A search over the pressure for the minimum direct gap of KScHf2O6 (Amm2)

Using r2SCAN as run in GPAW, calculations are performed for KScHf2O6 (Amm2) at several values of the pressure until its minimum direct gap lies within 0.01 eV of 4.19 eV. Runs can be carried out only at 0, 2.5, 5 and 10 GPa, so the answer has to be found among these settings.

The initial run is made at 0 GPa and gives 4.14 eV. With the first run at an extreme setting and its value too low, all remaining choices lay on one side. Of these, 5 GPa was taken next. Its result was 4.19 eV. This is close enough to the target to end the search, which took two runs in total.